# Searching among crystals of space group I-4m2 for a crystal with a chosen effective electron mass

Using CP2K with PBE+D4, the workflow calculates the effective electron mass of 8 crystals of space group I-4m2 one by one until it finds a value of 0.10 mₑ, within 0.01 mₑ. Earlier calculations already provide the minimum direct gap for every candidate, and these values are collected in the following table.

```
candidate   minimum direct gap (eV)
AlGa2SbAs2                    0.317
MgZn2O3                       1.362
MgZn2Se2S                     1.804
Zn2CdSe2S                     1.049
AlGa2Sb2P                     0.554
AlGa2As2P                     1.290
MgZn2S3                       2.400
MgZn2Se3                      1.590
```

For crystals of space group I-4m2, a larger minimum direct gap has mostly been found together with a larger effective electron mass in earlier results. The search uses this to decide which candidate to calculate next. Starting the search, AlGa2SbAs2 is calculated first and gives 0.03 mₑ. With the last result too low, Zn2CdSe2S is chosen next for its larger minimum direct gap of 1.049 eV. Its calculation gives 0.10 mₑ. This crystal is therefore the one the search was looking for, and the search ends after two runs.